# Screening films that contain fluorine for a target ionisation energy

The task is to find which of 12 films that contain fluorine has an ionisation energy of 9.4 eV, within 0.2 eV. We shall calculate the ionisation energy with PBE in VASP, taking one candidate after another. From earlier calculations we already know the band gap of each candidate:

| candidate | crystal structure | film | band gap (eV) |
|---|---|---|---|
| LiF(110) | rock salt | 12.9 Å | 6.10 |
| MgF2(100) | rutile | 11.7 Å | 6.37 |
| Ca2BrF3(111) | – | 13 Å, Br at the surface | 4.31 |
| Cs4RbF5(010) | C2/m | 8.5 Å | 4.26 |
| AgHF2(10-10) | R-3m | 6.7 Å | 0.97 |
| BaCdSbF(100) | P4/nmm | 9.3 Å | 0.79 |
| AlFeF5(100) | Immm | 3.6 Å | 0.58 |
| Na2BrF(110) | P4/mmm | 14.0 Å | 4.36 |
| LiAgF2(110) | I-42d | 5.5 Å | 2.36 |
| CsNaF2(11-20) | R-3m | 7.6 Å | 4.66 |
| SrZnPF(100) | – | 8 Å, Zn at the surface | 1.30 |
| CdF2(111) | fluorite | 19.0 Å | 2.95 |

A helpful pattern from earlier results on films that contain fluorine is that a larger band gap usually comes with a higher ionisation energy. We follow it when choosing. First, BaCdSbF(100): the calculation gives 3.2 eV. That falls short of the target, so we choose a candidate with a larger band gap, namely MgF2(100) at 6.37 eV. The calculation gives 9.5 eV. The result is near enough to 9.4 eV, and this crystal is the one we wanted.